## Thickness of a film with (11-20) faces as a control parameter for the net spin moment per atom of FeCo (R-3m)

At which thickness of a film with (11-20) faces does the net spin moment per atom of FeCo (R-3m) reach 2.204 μB, within 0.003 μB? This section answers the question with PBE calculations in Quantum ESPRESSO. Calculations are available only at 3.8, 5.1, 6.3 and 7.6 Å.

The search starts at 3.8 Å, where the result is 2.296 μB. A value that is too high at the extreme setting of the range leaves only one direction open. The search continued with 6.3 Å and obtained 2.214 μB. This moved toward the target without reaching it. Continuing in the same direction to 7.6 Å gives 2.206 μB. This meets the target 2.204 μB within the tolerance, and no further run is needed.